The question is which of 9 crystals that contain zinc has a minimum direct gap of 0.794 eV within 0.100 eV. To answer it, we calculate the minimum direct gap with PBE in FLEUR, taking the candidates one by one. The geometries entering these calculations come from a prior relaxation with PBEsol.

As a guide, the following table gives the known mean atomic mass of each candidate.

| candidate | mean atomic mass (u) |
|---|---|
| Mg3Zn2O5 (I4/mmm) | 28.37 |
| MgZnO2 (I4_1/amd) | 30.42 |
| ZnGeO3 (R-3) | 37.20 |
| ScZnAlO4 (R3m) | 28.76 |
| Zn3BeO4 (I-42m) | 33.64 |
| ZnHg2Te3 (C2) | 141.56 |
| Zn2HgSeS2 (P3m1) | 79.07 |
| Mg2ZnCdSe4 (R-3m) | 67.79 |
| ZnHgS2 (R3m) | 82.52 |

Since earlier results for crystals that contain zinc mostly pair a higher mean atomic mass with a smaller minimum direct gap, we can use the mean atomic mass to steer the search among these candidates. The first candidate is ZnHgS2, and the calculation gives a minimum direct gap of 0.463 eV. As the last result is too low, we pick Mg2ZnCdSe4, whose mean atomic mass of 67.79 u is lower, and find 0.747 eV. Since this is within the tolerance of the target, this crystal is the one we were looking for.